# Solution sheet: ionisation energy of films that contain lithium

Task: among 11 films that contain lithium, find one with an ionisation energy of 4.80 eV, within 0.10 eV. Each candidate is calculated in turn with PBE0@PBE in GPAW 26.7.0. Relaxation of the structures was done earlier, with PBE.

The table below gives the band gap for each candidate. The values come from earlier calculations.

\begin{tabular}{lrrr}
\hline
candidate & crystal structure & film & band gap (eV) \\
\hline
Li2NbBiO6(11-20) & R-3 & 5.3 Å & 3.2 \\
Li2SnN2(10-11) & P-3m1 & 5.1 Å & 2.5 \\
Li2HfN2(10-11) & P-3m1 & 7.5 Å & 2.8 \\
Na2LiGaAs2(110) & Cmce & 13.9 Å & 2.0 \\
LiTaO3(11-20) & R3c & 5.2 Å & 6.3 \\
Li3Sb(0001) & P6\_3/mmc & 16.7 Å & 1.9 \\
LiInSe2(010) & Pna2\_1 & 8.6 Å & 3.4 \\
Li2ZnCdP2(11-20) & R3m & 4.2 Å & 2.8 \\
Li2CN2(100) & I4/mmm & 5.6 Å & 5.1 \\
LiSi2N3(110) & – & 9 Å, Li at the surface & 5.7 \\
Li2CO3(001) & C2/c & 5.8 Å & 7.4 \\
\hline
\end{tabular}

We choose by band gap. For films that contain lithium, a larger band gap has mostly gone with a higher ionisation energy. The first candidate is Li2CN2(100). Its ionisation energy comes out as 6.07 eV. The value is too high. A smaller band gap should help, so we try LiInSe2(010) (3.4 eV). It gives 7.06 eV. The rule of thumb did not hold for LiInSe2(010). Its result moved away from the target. The band gap is not all that counts. The search goes on. Since the result exceeds the target, the next candidate has a smaller band gap. We take Li3Sb(0001) (1.9 eV) and find 3.80 eV. From the last two results, a straight line points to a band gap near 2.4 eV. Li2SnN2(10-11) is nearest among the rest, at 2.5 eV. It gives 4.80 eV. The search ends with Li2SnN2(10-11). Its value of 4.80 eV meets the target.